**The lattice parameter a of La3AlO6 (Cmc2_1) as a function of the share of La replaced by Y**

Using VASP 6.6.1 with r2SCAN, we search for the share of La replaced by Y at which the lattice parameter a of La3AlO6 (Cmc2_1) equals 9.21 Å to within 0.03 Å. The settings open to us are limited to 0, 33.3, 66.7, 83.3 and 100 %, so only these can be considered.

At 0 %, the first calculation yields 9.36 Å. Too high at the first, end-of-range setting. That leaves settings on one side only. The next, 66.7 %, gives 8.87 Å. If we draw a straight line through the last two results, it meets the target near 20 %. We therefore run at 33.3 %, the closest available setting, and obtain 9.23 Å. With this, the target of 9.21 Å is met within the tolerance, and we stop.